## The volume per atom at which Se (bcc) reaches the target pressure

The aim is to find the volume per atom at which Se (bcc) has a pressure of -2.5 GPa, to within 0.8 GPa. Each run uses revPBE in VASP. Only the settings 18.235, 19.064, 19.893, 21.551, 22.38 and 23.208 Å³ can be computed.

The search begins at 19.893 Å³, which gives 3.4 GPa.

The current result is too high, and a smaller volume means a higher pressure. This points to 21.551 Å³ as the next setting. The run there gives -2.2 GPa.

The target was -2.5 GPa. This result is within the tolerance, so no further run is needed.